# Effect of strain along [001] under uniaxial stress on the band gap of RbF (rock salt)

Target: a band gap of 5.756 eV for RbF (rock salt), within 0.001 eV. Setting varied: strain along [001] under uniaxial stress. Method: vdW-DF-C09 in SIESTA 5.4.2. The data set covers -1, 0, +1 and +2 % and no other settings.

First run: at 0 %, 5.753 eV.

The result is below the target. A second run at -1 % shows the direction. It gives 5.756 eV.

This matches the target of 5.756 eV within the tolerance. The search stops after two runs.